We search for the biaxial strain in the (001) plane that brings the density of MgZnO2 (Cm) to 4.23 g/cm³, with a tolerance of 0.01 g/cm³. Each run uses PBEsol in VASP. The choice of settings is limited to -1.5, -0.75, 0, +0.75 and +1.5 %.

The search begins at 0 %, with a result of 4.26 g/cm³.

The value so far is too high. Since stretching a crystal usually lowers its density, the next run uses +0.75 %. It gives 4.23 g/cm³.

The deviation from the target of 4.23 g/cm³ is within the tolerance, so no further runs are needed.